A value of the pressure is sought for which AlRh (CsCl type) has a bulk modulus of 220.7 GPa, within 1.0 GPa. The bulk modulus is calculated with PBEsol using VASP 6.6.1. Only the settings 0, 1.5, 3 and 6 GPa can be used for runs.

Starting at 6 GPa, the calculation yields 240.3 GPa. The first run was made at an extreme of the available settings, and the value obtained was too high. Only the settings on one side therefore remain, and 1.5 GPa is taken next. It gives 220.2 GPa. With this result inside the tolerance, the search is complete after two runs. Interpolation between the calculated points places exactly 220.7 GPa at roughly 1.61 GPa.